The question considered here is which of 14 crystals that contain tungsten reaches a formation energy of -0.618 eV/atom to within 0.020 eV/atom. Calculations in VASP with r2SCAN+D3(BJ) address it, candidate by candidate. For each candidate, the volume per atom has been determined in previous calculations, as summarised in the table below.

| candidate | structure | volume per atom (Å³) |
|---|---|---|
| TaWS4 | R3m | 18.54 |
| W2Mo2TeSe7 | Pm | 21.15 |
| W3MoTe2S6 | Pm | 19.99 |
| WMoSe3S | P3m1 | 19.80 |
| W3MoTe3SeS4 | Pm | 21.13 |
| W2TeSe2S | Cm | 21.23 |
| TaNbW2Se6S2 | Pm | 20.70 |
| W4TeSe4S3 | Cm | 20.26 |
| W3MoS8 | P-6m2 | 17.94 |
| WMo3Te7S | Pm | 24.83 |
| Nb2ReWS8 | Pmm2 | 18.39 |
| NbWTe2Se2 | P-6m2 | 23.59 |
| WSeS | P-3m1 | 19.23 |
| Nb2W2Te2SeS5 | Pm | 21.09 |

In selecting candidates, use is made of the observation, based on earlier results for crystals that contain tungsten, that a larger volume per atom is mostly associated with a higher formation energy.

The search begins with TaNbW2Se6S2, for which the calculation gives -0.854 eV/atom. To raise the result, a candidate with a larger volume per atom is selected, namely NbWTe2Se2 (23.59 Å³). It yields -0.486 eV/atom. Since the result exceeds the target, the next candidate is chosen with a smaller volume per atom. This is W2Mo2TeSe7, with a volume per atom of 21.15 Å³, and its calculation yields -0.614 eV/atom. With this result, the crystal sought has been found, the target of -0.618 eV/atom having been met after three runs.